For Si3GeC (R3m), the biaxial strain in the (0001) plane is sought at which the density amounts to 3.193 g/cm³, with a tolerance of 0.008 g/cm³. Calculations with MACE-MPA-0 in MACE serve to find it. The settings open to calculation are restricted to 0, +1.2, +2.4 and +3.6 %.

At +2.4 %, the first run yields 3.246 g/cm³. Because the current result is too high and stretching a crystal usually lowers its density, the search proceeds to +3.6 %. The value found there is 3.191 g/cm³. The deviation from the target of 3.193 g/cm³ is within the tolerance, so the search stops here, after two runs in all. Interpolation between the runs places the exact value of 3.193 g/cm³ at about +3.56 %.